The aim is to find which of 13 bismuth-doped crystals has a substitution energy of 7.743 eV, within 0.300 eV. The substitution energy is calculated for one candidate at a time with PET-OMat-S in UPET 0.3.1. Earlier calculations give the following values of distance to the site's neighbours for the candidates.

\begin{tabular}{lrrr}
\hline
candidate & crystal structure & defect & mean distance to neighbours (Å) \\
\hline
Si3GeO8 & Cmmm & Bi-doped, cell of 24 atoms & 2.3188 \\
HfSi2SnO8 & I-4m2 & Bi-doped, cell of 36 atoms & 2.0750 \\
ScTaO4 & P2/c & Bi-doped, cell of 24 atoms & 2.1378 \\
SiGeS4 & I-4 & Bi-doped, cell of 30 atoms & 2.6359 \\
GeS & R3m & Bi-doped, −3\% biaxial strain in the (0001) plane, cell of 32 atoms & 2.7452 \\
WMo3N4 & P-3m1 & Bi-doped, cell of 32 atoms & 2.4438 \\
SnSiO4 & Cmmm & Bi-doped, cell of 24 atoms & 2.1960 \\
Si3Ge4Sn & P3m1 & Bi-doped, cell of 32 atoms & 2.7086 \\
Sn3Se5S & – & Bi-doped, sheet, cell of 27 atoms & 3.0135 \\
Si5Ge6Sn & P3m1 & Bi-doped, cell of 48 atoms & 2.7195 \\
ZrHfN2 & P-3m1 & Bi-doped, cell of 32 atoms & 2.4543 \\
MgMn2Te3 & P-3m1 & Bi-doped, cell of 36 atoms & 3.1968 \\
In & bcc & Bi-doped, cell of 32 atoms & 3.3751 \\
\hline
\end{tabular}

Among bismuth-doped crystals, earlier calculations indicate that those with a larger distance to the site's neighbours generally have a lower substitution energy, and the selection was made on this basis.

The first candidate is Bi-doped GeS, with a calculated substitution energy of 0.496 eV. Since the result is too low, Bi-doped HfSi2SnO8 is chosen next for its smaller distance to the site's neighbours of 2.0750 Å. Its calculated value is 8.818 eV. A linear estimate based on the two most recent results suggests a distance to the site's neighbours near 2.1616 Å. Calculated next is Bi-doped ScTaO4, the nearest remaining at 2.1378 Å, giving 7.688 eV. As the result lies within the tolerance, the search ended with this crystal.